Selecting a crystal from crystals that contain carbon by its net spin moment per atom

This search looks among 11 crystals that contain carbon for one whose net spin moment per atom is 2.62 μB within 0.08 μB, calculating candidates one by one with PBE+U in VASP. The volume per atom of each candidate is known from earlier calculations and is listed in the following table.

| candidate | structure | volume per atom (Å³) |
|---|---|---|
| GdRhC2 | P4_1 | 14.2 |
| BaCoC2O6 | C2/m | 12.7 |
| EuFe6Co6C6 | R-3m | 9.7 |
| Eu2CrC2 | Pnma | 19.5 |
| Gd2OsC4 | Ibam | 14.4 |
| GdWBC | Pnma | 14.5 |
| KGdC2O6 | C2/c | 14.0 |
| LiCo2C2O7 | Cc | 12.9 |
| Eu3Co11C4 | P6/mmm | 12.0 |
| CoCO3 | R-3c | 9.6 |
| Gd3NiPt6C2 | P6_3/mmc | 16.3 |

Since earlier results for crystals that contain carbon show a larger volume per atom mostly accompanying a larger net spin moment per atom, the search among them relied on this tendency.

We begin with GdRhC2, which gives 1.77 μB. To raise the result, we choose a crystal with a larger volume per atom, Gd3NiPt6C2 at 16.3 Å³, which gives 1.83 μB. The value falls short of the target, so the next candidate has a larger volume per atom. This is Eu2CrC2, with 19.5 Å³, and it gives 2.67 μB. That places it within the tolerance, and the search concludes after three runs.